# Matching a target minimum direct gap within a set of crystals of three elements

This search examines 14 crystals of three elements for a minimum direct gap of 2.33 eV, with a tolerance of 0.10 eV. Each candidate is calculated individually with PBEsol, using FLEUR. Structural relaxation was carried out beforehand with a different method, r2SCAN.

As a basis for the selection, the table lists the previously known mean atomic mass of each candidate.

```
candidate         structure  mean atomic mass (u)
Sc2GaN3               P-3m1                    34
NaNbO3     cubic perovskite                    33
KMgBi                P4/nmm                    91
SnPbO3     cubic perovskite                    75
HfPdGe         half-Heusler                   119
Sc3AlN4                R-3m                    27
Sc3GaO6                  R3                    30
GaBP2                 P-4m2                    36
K2CuSb                 Cmcm                    66
LiYS2                 I-42d                    40
Pb2SeS               Pmn2_1                   131
Pb3Se2S               P-3m1                   135
SnPbO3                  R3m                    75
TiSn3S8                R-3m                    55
```

Among crystals of three elements, a higher mean atomic mass has in earlier results mostly gone with a smaller minimum direct gap, and the selection is guided accordingly. The first candidate is Sc3GaO6, with a calculated minimum direct gap of 4.34 eV. The value is above the target. A higher mean atomic mass is therefore sought, and KMgBi (91 u) is calculated next, giving 0.42 eV. According to a linear estimate based on the last two results, the target corresponds to a mean atomic mass of about 61 u. K2CuSb, at 66 u, is the closest candidate remaining and gives 1.23 eV. A straight line through the last two results puts the target at a mean atomic mass of about 32 u. Of the remaining candidates, NaNbO3 comes closest, at 33 u, and gives 2.39 eV. The search among the crystals is therefore complete, with this crystal meeting the target of 2.33 eV.